Which of the crystals that contain magnesium has the wanted minimum direct gap?

Which of 13 crystals that contain magnesium has a minimum direct gap of 1.31 eV, within 0.10 eV? We calculate the minimum direct gap with PBEsol in Quantum ESPRESSO 7.5, one candidate at a time. We start from the formation energy of each candidate, which earlier calculations have already provided:

| candidate | structure | formation energy (eV/atom) |
|---|---|---|
| MgZn3O4 | P-43m | -1.767 |
| Mg3Te2S | P-3m1 | -0.980 |
| MgZn3TeS3 | P3m1 | -0.809 |
| MgZnCdSe3 | P3m1 | -0.790 |
| MgZn3Se2S2 | Cm | -0.849 |
| Mg2CrWO8 | Amm2 | -2.299 |
| MgZn3CdTe5 | R3m | -0.451 |
| Mg3BN3 | P4/mmm | -0.899 |
| Mg4AsBr5 | P-62m | -1.268 |
| Mg2TiSnO6 | R3 | -2.566 |
| MgZn3S4 | Pmn2_1 | -0.966 |
| RbMgHBr2 | Pmmm | -1.251 |
| Mg5ZnSe6 | C2/m | -1.108 |

Earlier results for crystals that contain magnesium show that those with a higher formation energy mostly have a smaller minimum direct gap. We use this to guide the choice of the next candidate.

A first calculation for Mg3Te2S gives 1.15 eV. The value lies below the target. We therefore choose a crystal with a lower formation energy, namely Mg5ZnSe6 (-1.108 eV/atom), which gives 1.29 eV. That is close enough to 1.31 eV, and the search among the crystals is complete.